**A search over the biaxial strain in the (001) plane for a chosen mean nearest-neighbour distance of CdF2 (fluorite)**

At which biaxial strain in the (001) plane does the mean nearest-neighbour distance of CdF2 (fluorite) reach 2.3472 Å, within 0.0020 Å? We answer this with a series of PBEsol calculations in SIESTA 5.4.2. Runs were possible at 0, +0.8, +1.6 and +2.4 % and at no other settings, which limits the question to these points.

We begin at 0 %, which yields 2.3362 Å. The value so far was too low. Because stretching a crystal usually moves its atoms apart, the next run used +0.8 %, which gave 2.3432 Å. A linear estimate from the last two runs points to about +1.26 %, so we run at +1.6 %, the closest available setting, and obtain 2.3521 Å. Although the results for the adjacent settings +0.8 % and +1.6 % enclose the target of 2.3472 Å, both lie outside the tolerance, so the search found no suitable setting. The closest is +0.8 %, with 2.3432 Å, and a straight-line estimate puts the crossing at about +1.16 %.